At which pressure does the density of Au4SnPbP4 (Amm2) come to 9.72 g/cm³, within 0.02 g/cm³? This was answered with PBE calculations in the unnamed plane-wave code. Runs were possible only at 0, 1, 2 and 4 GPa.

Run 1 was made at 0 GPa and gave 9.61 g/cm³. The last value came out too low. As pressure raises the density, the appropriate side was clear, and 2 GPa produced 9.85 g/cm³. From a straight line through the last two points, the target lay at about 0.9 GPa. A run at the nearest available setting, 1 GPa, returned 9.73 g/cm³. The tolerance was met at this point, and the search for 9.72 g/cm³ was complete.